This section describes how I searched for the biaxial strain in the (111) plane at which the volume per atom of GaAs (zinc blende) equals 21.55 Å³ within 0.10 Å³, with calculations at the MS2 level in VASP. Only -3, -1.5, 0, +1.5 and +3 % can be used as settings.

At 0 %, the first calculation yields 22.48 Å³.
The value so far is too high. Since stretching a crystal usually gives it more volume, I moved to −1.5 %, which gave 21.98 Å³.
Drawing a straight line through the two most recent results puts the target at roughly −2.8 %. The nearest setting I can use is −3 %. It gives 21.50 Å³.
This meets the target: at −3 %, the value is 21.50 Å³.